**Notes on strain along [010] under uniaxial stress and the target volume per atom of Pb7Te2S5 (C2/m)**

The volume per atom of Pb7Te2S5 (C2/m) should come to 29.29 Å³ (tolerance 0.02 Å³). The strain along [010] under uniaxial stress is varied, and each setting is calculated with PET-OMat-S in UPET 0.3.1. Calculations are limited to -1.5, -0.75, 0, +0.75 and +1.5 %.

The first setting tried is 0 %, which gives 29.36 Å³.

Stretching a crystal usually gives it more volume. With the value too high, that points to -0.75 % as the next setting. Result: 29.29 Å³.

Close enough to 29.29 Å³. Stopped after two runs.